## Screening crystals of space group P4/mmm by density of states near the Fermi level

The task is to pick from 11 crystals of space group P4/mmm the one whose density of states near the Fermi level is 0.546 states/eV per atom, to within 0.008 states/eV per atom. Each candidate in turn is calculated with vdW-DF-C09, using SIESTA. r2SCAN was used for the relaxation that preceded these calculations.

As a guide, here is the known mean atomic mass of every candidate.

| candidate | mean atomic mass (u) |
|---|---|
| TiTaAl6 | 48.84 |
| Al5Pt | 55.00 |
| Ba2ZrRuO6 | 56.29 |
| Cu7Ir | 79.63 |
| Al5Ni | 32.27 |
| TaMo2 | 124.28 |
| Al5Cu | 33.08 |
| Al4Ni3Pd | 48.80 |
| WMo2 | 125.25 |
| TaAl6Cu | 50.80 |
| Al4Ni3Ag | 48.98 |

Among crystals of space group P4/mmm, those with a higher mean atomic mass mostly have a higher density of states near the Fermi level, according to earlier results. The search follows this.

The first candidate is Ba2ZrRuO6. Its density of states near the Fermi level comes out as 0.434 states/eV per atom. Since the value is too low, the next candidate has a higher mean atomic mass. That is TaMo2, with 124.28 u. Its result is 0.475 states/eV per atom. The result falls short of the target, so a higher mean atomic mass is needed. WMo2 has 125.25 u and gives 0.542 states/eV per atom. This is the crystal we looked for.